At which pressure does the isotopically pure lattice thermal conductivity at 300 K of CdF2 (fluorite) come to 11.50 W/(m K), within 0.40 W/(m K)? I used PBEsol calculations in VASP to find out. Calculations are possible at 0, 3, 6, 9 and 12 GPa only, and at no other setting.

The first run, at 0 GPa, gives 4.17 W/(m K). My first run used a setting at one end of the range, and its value came out too low. That leaves only the settings on one side, so I ran 3 GPa next. It gives 5.72 W/(m K). The linear estimate from the last two runs is about 14.2 GPa. I used 12 GPa, the nearest setting available, and it gives 11.47 W/(m K). The result meets the target of 11.50 W/(m K) within the tolerance, so the search ends after three runs.